To find the biaxial strain in the (001) plane at which GaIn3As4 (P-43m) has a density of 5.194 g/cm³ (within 0.010 g/cm³), calculations were run with PET-OMat-S using UPET 0.3.1. The settings covered by the runs are -1.5, 0, +1.5 and +3 %. No other settings can be checked with this data.

The first setting tried is 0 %, and the result is 5.265 g/cm³. We know that stretching a crystal usually lowers its density. With the value so far too high, the next run is placed at +1.5 %. It gives 5.192 g/cm³. This is within the tolerance, and the search ends after two runs.